Here we look for the pressure at which the volume per atom of TiNiSn (half-Heusler) equals 16.34 Å³, within 0.04 Å³, based on MS2 calculations in GPAW. Runs are available only at the following settings: 0, 2.5, 5 and 7.5 GPa.

Starting at 0 GPa, the calculation gives 16.91 Å³. Going to 2.5 GPa is the natural next step, because the value is too high and pressure lowers the volume per atom. The run at 2.5 GPa gives 16.62 Å³.

A linear estimate from the last two runs points to about 4.9 GPa. The run is made at 5 GPa, the nearest available setting, and yields 16.36 Å³. This result is close enough to the target of 16.34 Å³, and the search stops after three runs.